A mean nearest-neighbour distance of 2.4452 Å, within 0.0100 Å, was sought for Ge (diamond) by varying the share of Ge replaced by Si. All runs were performed with MACE-MPA-0 in MACE 0.3.16. Calculations can be performed only at the following settings: 0, 37.5, 50, 75 and 100 %.

The search was begun at 50 %, where 2.4157 Å was obtained. As the value was too low and the direction of change was not yet known, a second run was made at 0 %. It gave 2.4765 Å.

By a linear estimate, the target is reached at about 26 %. The run at the nearest setting, 37.5 %, yielded 2.4224 Å. The search ended without a suitable setting. The target of 2.4452 Å lies between the results for the neighbouring settings 0 % and 37.5 %, but neither is within the tolerance. The closer of the two is 37.5 %, with 2.4224 Å, and a straight line between the two results reaches the target at about 22 %.